Target: a minimum direct gap of 3.08 eV for Zn2GeSnO6 (R3), with a tolerance of 0.01 eV. We vary the biaxial strain in the (0001) plane and calculate each case with HSE06@PBE in GPAW. Structure relaxation was done first, with PBE, and the values here build on those structures. Any run has to use one of -4.5, -3, -1.5 and 0 %. Settings in between are not available.

We start at 0 % and get 2.88 eV. The first run used a setting at the end of the range. Its result was too low. Only settings on one side remain. The next run uses -1.5 %. It gives 3.00 eV.

A linear estimate through the last two runs points to about -2.5 %. We run the nearest setting, -3 %, and obtain 3.07 eV. That is inside the tolerance. No further runs are needed.

The table below lists every run described above, in the order they were made.

```
strain (%)  minimum direct gap (eV)
0                              2.88
-1.5                           3.00
-3                             3.07
```